## CsOs2O6 (Fd-3m): finding the right biaxial strain in the (001) plane for a target mean nearest-neighbour distance

Task: tune the biaxial strain in the (001) plane until CsOs2O6 (Fd-3m) has a mean nearest-neighbour distance of 2.028 Å, within 0.002 Å. All runs are r2SCAN in VASP. The available settings are limited to -3, -1.5, 0 and +1.5 %, and the answer must be sought among these.

Run 1 at 0 % gives 2.055 Å.

The value so far is too high. Since stretching a crystal usually moves its atoms apart, the next run uses -3 %, which gives 2.027 Å.

This falls within the tolerance of the target, and the search ends after two runs.